## Finding the share of Rb replaced by Cs that gives RbBr (rock salt) its wanted volume per atom

We ask at which share of Rb replaced by Cs the volume per atom of RbBr (rock salt) reaches 45.220 Å³, within 0.300 Å³, and answer this with calculations using PBEsol in Quantum ESPRESSO 7.5. Only the settings 0, 25, 50, 75 and 100 % enter the calculations, so the answer must come from among them.

A first run at 50 % returns 43.559 Å³. The value lies below the target. One run alone does not reveal the direction, so we try 75 % next and obtain 45.068 Å³. This is within the tolerance of the target value, so the search ends.